Runs with CHGNet 0.3.0 in the chgnet package search for the share of Rh replaced by Pd that brings the lattice parameter a of NbRh3 (Cu3Au type) to 3.913 Å, within 0.001 Å. Runs are possible only at 0, 4.17, 8.33 and 16.67 %.

At 0 %, the first result is 3.909 Å.

Run one took an extreme setting and fell short. Settings on one side are all that is left. Trying 8.33 % gives 3.917 Å.

A straight line through the last two runs reaches the target near 4.2 %. The nearest available setting is 4.17 %, which gives 3.913 Å.

This lies within the tolerance. Done in three runs.